Target formation energy within crystals that contain aluminium

The task is to find, among 14 crystals that contain aluminium, one whose formation energy is -1.99 eV/atom within 0.07 eV/atom. Calculations use r2SCAN in VASP 6.6.1, one crystal at a time. Known mean nearest-neighbour distance of the candidates, from earlier calculations, is listed below.

| candidate | mean nearest-neighbour distance (Å) |
|---|---|
| AlB4N5 (R3m) | 1.57 |
| YAl3C3 (P6_3/mmc) | 2.10 |
| Al3Fe4 (I4/mmm) | 2.50 |
| Sc5Al2P7 (C2/m) | 2.56 |
| Sc5AlN6 (R32) | 2.06 |
| TiNbAlC (P-3m1) | 2.33 |
| Al3IrW (I4mm) | 2.62 |
| Al3NiPtRh (P4mm) | 2.54 |
| V2AlN (P6_3/mmc) | 2.18 |
| TiAl (P4/mmm) | 2.81 |
| AlMoB (Cmcm) | 2.16 |
| Al2GaSbP2 (Imm2) | 2.43 |
| ScAlGa2O6 (R3) | 1.93 |
| AlAgPbTe4 (I-4) | 2.70 |

Among crystals that contain aluminium, a larger mean nearest-neighbour distance has mostly gone with a higher formation energy in earlier results, and the choice follows this.

Calculated first, AlAgPbTe4 has a formation energy of -0.27 eV/atom. Above the target. A smaller mean nearest-neighbour distance is tried with ScAlGa2O6 (1.93 Å), which gives -2.82 eV/atom. The last two results, on a straight line, call for a mean nearest-neighbour distance near 2.18 Å. V2AlN comes closest with 2.18 Å and gives -0.90 eV/atom. On a straight line through the last two points, the target lies near a mean nearest-neighbour distance of 2.04 Å. Sc5AlN6 (2.06 Å) is nearest and yields -1.95 eV/atom. The match to -1.99 eV/atom identifies this crystal as the one sought. Four runs were made in all.